The aim here is to find the biaxial strain in the (100) plane for which LuNi4P2 (P4_2/mnm) has a density of 9.107 g/cm³, to within 0.010 g/cm³. Calculations were carried out with the unnamed code at the r2SCAN level. Runs are available at -0.75, 0, +0.75 and +1.5 % and at no other settings.

At +0.75 %, the calculated value is 8.976 g/cm³. Because stretching a crystal usually lowers its density, a result that is too low points towards 0 %. The calculation at that setting gives 9.040 g/cm³. A linear estimate based on the last two points places the target near -0.79 %. We therefore ran at -0.75 %, the closest setting available, and obtained 9.103 g/cm³. This lies within the tolerance, and the search ends here.